For Zr (hcp), the pressure that brings the density to 6.90 g/cm³ within 0.02 g/cm³ was sought through calculations with optB86b-vdW in VASP. Results can be obtained at 0, 2, 4 and 6 GPa, and at no other settings.

At 0 GPa, the first calculation yielded 6.63 g/cm³. Because pressure raises the density, a value that is too low indicates on which side the next setting should lie. Accordingly, 2 GPa was tried, with a result of 6.77 g/cm³. By a linear estimate, the target is reached at about 3.9 GPa. The run at the nearest setting, 4 GPa, yielded 6.90 g/cm³. As this falls within the tolerance, no further settings were examined.